Finding a crystal with a set formation energy among crystals that contain tungsten

The task is to find which of 11 crystals that contain tungsten has a formation energy of −0.472 eV/atom, within 0.040 eV/atom. The formation energy is calculated one candidate at a time with r2SCAN in the unnamed code. The table below gives the mean atomic mass of each candidate, which was known in advance.

| candidate | structure | mean atomic mass (u) |
|---|---|---|
| WAs2 | P6_222 | 111.23 |
| TaNbW2S8 | Pm | 74.83 |
| NaWO3 | cubic perovskite | 50.97 |
| WMo | Pmm2 | 139.90 |
| V2WCN2 | P3m1 | 54.29 |
| Ti2W3N5 | P-6m2 | 71.73 |
| Hf2V2WMo | C2/m | 123.11 |
| Ni3PtW | Cm | 111.00 |
| WMoB8 | Pmmm | 36.63 |
| WMoSi4 | Cmmm | 65.36 |
| TaWTe8 | P422 | 138.56 |

A helpful pattern from earlier work on crystals that contain tungsten is that those with a higher mean atomic mass mostly have a higher formation energy. We can use that to decide which candidate to try.

The search begins with Hf2V2WMo. Its formation energy is −0.124 eV/atom. Too high, so the next choice is a crystal whose mean atomic mass is lower. That is Ni3PtW, at 111.00 u, and it comes out at −0.149 eV/atom. The result is above the target. I therefore moved to a crystal with a lower mean atomic mass, namely TaNbW2S8 (74.83 u), which gives −0.796 eV/atom. So the search ends here with no hit. It is worth seeing how that conclusion is reached. The results and the guiding rule together say the wanted crystal should have a mean atomic mass between 74.83 u and 111.00 u, and when I checked the candidates we had not run yet, none of them fell between those values. The closest result was Ni3PtW's, at −0.149 eV/atom.